This section determines, by PET-OMat-S calculations in UPET, the share of Si replaced by Sn for which the density of SiGe (wurtzite) is 4.2 g/cm³, within 0.1 g/cm³. Results may be obtained at 0, 33.3, 50, 83.3 and 100 %, but not at intermediate or other settings.

The first run, at 100 %, gives 5.3 g/cm³. At the limit of the range the value obtained was higher than required. The search therefore moves inward to 50 %, for which the calculation gives 4.7 g/cm³. The straight line through the two most recent points crosses the target at about 8 %. A run at 0 %, the nearest available setting, gives 3.8 g/cm³. A linear estimate from the last two runs places the target near 22 %. The closest available setting is 33.3 %, which gives 4.5 g/cm³. The search ended without a matching setting. The results for 0 % and 33.3 %, adjacent among the available settings, bracket the target of 4.2 g/cm³, yet both lie outside the tolerance. The nearest result, 4.5 g/cm³, belongs to 33.3 %, and a straight line between the two results reaches the target at approximately 19 %.

All calculations described above are summarized below in chronological order.

| share replaced (%) | density (g/cm³) |
|---|---|
| 100 | 5.3 |
| 50 | 4.7 |
| 0 | 3.8 |
| 33.3 | 4.5 |